Finding the biaxial strain in the (11-20) plane that gives CdPbSeS (R3m) a chosen volume per atom

The aim is to find the biaxial strain in the (11-20) plane at which CdPbSeS (R3m) has a volume per atom of 23.961 Å³, to within 0.020 Å³. Each trial setting is calculated with PET-OMAD-S using UPET. Runs are available at 0, +0.5, +1 and +1.5 % and at no other settings.

The search opens with a run at 0 %, which gives 23.842 Å³. The value obtained so far is too low. Since stretching a crystal usually gives it more volume, the next run uses +1 %, which gives 24.070 Å³. The linear estimate from the last two runs is about +0.52 %. The nearest setting we can use is +0.5 %, and it gives 23.959 Å³. With this result inside the tolerance, we stop after three runs.